Using PBEsol in the unnamed plane-wave code, we calculate the elastic constant C12 of 12 crystals that contain ruthenium one by one until one reaches 159 GPa within 3 GPa. Earlier calculations give the following formation energy for the candidates:

\begin{tabular}{lr}
\hline
candidate & formation energy (eV/atom) \\
\hline
CoRu2Sn (Heusler) & 0.164 \\
NbGaRhRu (P4mm) & -0.460 \\
TiNb2Ru3 (P4/mmm) & -0.374 \\
NbRuSi (half-Heusler) & -0.327 \\
Al3Ni2Ru (P4/mmm) & -0.678 \\
TiTa3Ru2 (P4/mmm) & -0.270 \\
FeCoRuSi (F-43m) & -0.360 \\
Ti3Ru2Mo (P4/mmm) & -0.530 \\
TiCuRuW (P4mm) & -0.090 \\
PtRhRu2 (P4mm) & -0.005 \\
Ba2TiRuO6 (Fm-3m) & -2.569 \\
Al5Co4Ru (P4/mmm) & -0.616 \\
\hline
\end{tabular}

Earlier results show that for crystals that contain ruthenium the formation energy and the elastic constant C12 mostly rise together: a higher formation energy, a higher elastic constant C12. The choice follows this rule. The first calculation, for NbGaRhRu, gives 171 GPa. Above target. The next candidate, Al3Ni2Ru, has a lower formation energy of -0.678 eV/atom and gives 151 GPa. Linear estimate from the last two results: formation energy about -0.591 eV/atom. Nearest remaining: Al5Co4Ru, with -0.616 eV/atom, giving 131 GPa. The result for Al5Co4Ru moved away from the target, against the rule of thumb, so formation energy is not all that counts. The search continues. Since the value is too low, we pick Ti3Ru2Mo, whose formation energy is higher at -0.530 eV/atom. The result is 158 GPa. This crystal fits the target within tolerance, so the search stops here.